Calculations with r2SCAN, performed in VASP, are used to locate the share of Se replaced by S at which RbBSe3 (P2_1/c) has a lattice parameter c of 5.8242 Å, within 0.0040 Å. Calculations are available only at the following settings: 0, 25, 58.3, 83.3 and 100 %.

Starting at 25 % gives a value of 6.0990 Å. Because the value is above the target and its trend is not yet known, the next run is placed at 83.3 %. It gives 5.8362 Å.

Since the value is approaching the target but has not reached it, the following run is at 100 %. It returns 5.8261 Å. This meets the target within the tolerance, and three runs were needed in all.